The lattice parameter c of Al2PN (P-6m2) should come to 5.3726 Å, within 0.0200 Å. I search over the pressure, with PBE+D3(BJ) in GPAW. Runs are possible at 0, 2, 4 and 6 GPa only.

I begin with 0 GPa and get 5.5160 Å.

I need to correct a value that is too high. Given that pressure usually shortens the lattice parameters, the setting to try is 4 GPa. It yields 5.2674 Å.

A linear estimate gives about 2.3 GPa. I take 2 GPa, the nearest setting, and get 5.3774 Å.

This result is within the tolerance, so no further runs are needed.

The table lists every run so far, in the order of execution.

| pressure (GPa) | c (Å) |
|---|---|
| 0 | 5.5160 |
| 4 | 5.2674 |
| 2 | 5.3774 |